### Finding the pressure that gives TaSbO5 (Cmcm) a chosen band gap

The question is at which pressure the band gap of TaSbO5 (Cmcm) reaches 1.301 eV, within 0.060 eV. Calculations with PBE in VASP 6.6.1 answer it. Runs are available only at the following settings: 0, 1.5, 3, 4.5 and 6 GPa.

The first run, at 1.5 GPa, gives 1.036 eV. This is too low. One run does not show which way to go. A second run at 0 GPa gives 0.817 eV. A straight line through the last two runs reaches the target at about 3.3 GPa. The nearest available setting is 3 GPa. It gives 1.329 eV. The tolerance is met. The search is complete after three runs.